Problem: find a crystal among 12 crystals that contain gallium with a minimum direct gap of 3.60 eV, within 0.10 eV. Method: calculate the minimum direct gap with PBE in VASP 6.6.1, candidate by candidate. For each candidate the volume per atom is already known from earlier calculations:

```
candidate,structure,volume per atom (Å³)
Ga5As4P,R3m,23.1
GaIn2P3,Imm2,24.5
Al2GaBN4,Pm,9.7
Ga2P3H3O9,P6_3/m,12.3
Mg2GaInO5,P6_3/mmc,12.1
GaI3O9,P6_3,15.5
Al3GaInN5,R3m,11.9
ZnGaS2Cl,P2/m,21.3
Ca6GaN5,P6_3/mcm,17.7
AlGa4InN6,Cm,12.2
MnGa2O4,spinel,11.1
Mg2ScGa3O8,Cm,11.3
```

Earlier results for crystals that contain gallium show that those with a larger volume per atom mostly have a smaller minimum direct gap. This guides the choice.

1. The search starts with Mg2GaInO5, which gives 2.09 eV.
2. To bring the value up, we pick a crystal whose volume per atom is smaller: Al2GaBN4, at 9.7 Å³. The result is 3.55 eV.

The search is therefore complete after two runs, and this crystal is the answer.